# GaAlP2 (P-4m2): adjusting strain along [100] under uniaxial stress to reach a prescribed volume per atom

At what strain along [100] under uniaxial stress does GaAlP2 (P-4m2) attain a volume per atom of 20.133 Å³, to within 0.020 Å³? Calculations with PBEsol in VASP 6.6.1 are used to answer this. Within this study, a crystal can be evaluated at -1.5, 0, +1.5 and +3 % only.

The initial setting is 0 %. This gives 20.289 Å³.

So far the value is too high. It is known that stretching a crystal usually gives it more volume. The search therefore moves to -1.5 %, and the result is 20.131 Å³.

With this result inside the tolerance, the search is complete after two runs.

Interpolated between the runs, the setting that gives exactly 20.133 Å³ lies near -1.48 %.